The question is which of 12 antimony-doped crystals has a change in volume per atom within 0.1 % of 4.4 %. PBEsol calculations in the unnamed code are done for one candidate at a time. The following table gives the distance to the site's neighbours of every candidate. These values come from earlier calculations.

\begin{tabular}{lrrr}
\hline
candidate & crystal structure & defect & mean distance to neighbours (Å) \\
\hline
Ge2Sn3 & Cm & Sb-doped, cell of 30 atoms & 3.128 \\
Pb2TeSe & C2/m & Sb-doped, cell of 36 atoms & 3.012 \\
W & bcc & Sb-doped, cell of 32 atoms & 2.796 \\
Fe & bcc & Sb-doped, cell of 32 atoms & 2.525 \\
ZnSiP2 & I-42d & Sb-doped, cell of 32 atoms & 2.546 \\
AlP & zinc blende & Sb-doped, cell of 54 atoms & 2.565 \\
LiInSe2 & I4\_1/amd & Sb-doped, cell of 32 atoms & 2.944 \\
FeCo & CsCl type & Sb-doped, cell of 32 atoms & 2.516 \\
Cu2HgSnTe4 & I-42m & Sb-doped, cell of 32 atoms & 2.860 \\
TaSi4C5 & P3m1 & Sb-doped, cell of 40 atoms & 2.150 \\
ZrN & rock salt & Sb-doped, cell of 32 atoms & 2.305 \\
MgSiO3 & R-3 & Sb-doped, cell of 40 atoms & 2.086 \\
\hline
\end{tabular}

For antimony-doped crystals, earlier results indicate that the change in volume per atom is mostly smaller when the distance to the site's neighbours is larger. This rule guided the next choice.

The first calculation is for Sb-doped Fe and gives 2.7 %.

The value is under the target. Next is Sb-doped MgSiO3, whose distance to the site's neighbours is smaller, at 2.086 Å. The result is 4.4 %.

The search ends here, as this crystal fits the target. In total, two runs were made.